This memo describes a search for the shear strain between [110] and [001] at which FeNi (P4/mmm) has a Fermi velocity of 4.52 ×10⁵ m/s, within 0.01 ×10⁵ m/s. Each run is a calculation with PBEsol in VASP. Only the settings 0, +1.8, +3.6 and +5.4 % can be used for the calculations.

At +5.4 %, the first calculation gives 4.48 ×10⁵ m/s. The starting setting sat at the edge of what is available, and the value it produced is too low. That leaves only settings on one side. Running +1.8 % next gives 4.55 ×10⁵ m/s.

The straight line through the last two points crosses the target at about +3.3 %. Running at +3.6 %, the closest available setting, gives 4.52 ×10⁵ m/s. That is within the accepted range of the target, so the search finishes here.